## Selecting from films with (100) faces that contain sulfur by ionisation energy

This section looks for a crystal among 10 films with (100) faces that contain sulfur whose ionisation energy is 5.904 eV, within 0.070 eV. Candidates are calculated one after another with PBEsol in VASP.

Each candidate's band gap comes from earlier calculations and is shown in the following table.

```
candidate,crystal structure,film,band gap (eV)
Mg2SeS(100),Pmmn,5.6 Å,0.42
Zn5Te2S3(100),C2,17.8 Å,1.16
Mg4CdS5(100),I-4m2,4.0 Å,2.92
GaInS2(100),Pmn2_1,7.5 Å,1.39
Te8S(100),C2,3.7 Å,1.01
Mg5TeS4(100),I-4m2,4.1 Å,1.23
Pb2SeS(100),P4/nmm,8.6 Å,1.02
GaAg2BS4(100),I-4,13.7 Å,0.96
Pb4TeSeS2(100),C2/m,14.1 Å,1.09
Ti4SO7(100),–,"12 Å, S at the surface",1.48
```

The choice of candidates follows a pattern seen in earlier results for films with (100) faces that contain sulfur: a larger band gap mostly comes with a higher ionisation energy.

Starting with GaAg2BS4(100), the calculation gives 5.708 eV. Too low. The search turns to Pb4TeSeS2(100), whose band gap of 1.09 eV is larger, and finds 5.349 eV. Contrary to the rule of thumb, Pb4TeSeS2(100) took the value further from the target. Clearly band gap does not decide everything, and the search continues. With the result too low, Ti4SO7(100) follows, having a larger band gap of 1.48 eV. It gives 6.926 eV. A linear estimate from the last two results gives a band gap of about 1.23 eV. With 1.23 eV, Mg5TeS4(100) is the closest of the remaining crystals, and it yields 4.478 eV. Drawing a straight line through the last two points, the target lies near a band gap of 1.38 eV. The closest candidate left is GaInS2(100), at 1.39 eV, with a result of 5.900 eV. This is the crystal that was looked for, so the search ends here.